This entry determines, by calculations with LDA in GPAW 26.7.0, the pressure that brings the mean nearest-neighbour distance of GaCuO2 (R-3m) to 1.867 Å within 0.002 Å. Runs can be performed only at 0, 5, 10, 15 and 20 GPa.

At 5 GPa, the starting point, the result is 1.853 Å. It is known that pressure usually brings the atoms closer together. With the current value too low, the appropriate next setting is therefore 0 GPa, giving 1.866 Å. That result lies within the tolerance, and the search is complete.